## The pressure at which MnPt3 (Cu3Au type) reaches a target volume per atom

The question is which pressure gives MnPt3 (Cu3Au type) a volume per atom of 14.814 Å³, within 0.020 Å³. It is answered by calculations with r2SCAN, carried out in VASP 6.6.1. Calculations are available only at the following settings: 0, 1.5, 3 and 6 GPa.

At 0 GPa, the first run yields 14.968 Å³. The next run uses 1.5 GPa and gives 14.873 Å³. This choice follows from the value so far being too high, since pressure lowers the volume per atom. The last two runs, joined by a straight line, point to about 2.4 GPa. The nearest setting that can be used is 3 GPa, giving 14.782 Å³. Neither 1.5 GPa nor 3 GPa, which are neighbouring settings, gives a result within the tolerance, although the target of 14.814 Å³ lies between their values. The better of the pair is 3 GPa, giving 14.782 Å³. Interpolating linearly, the target would be met at about 2.5 GPa.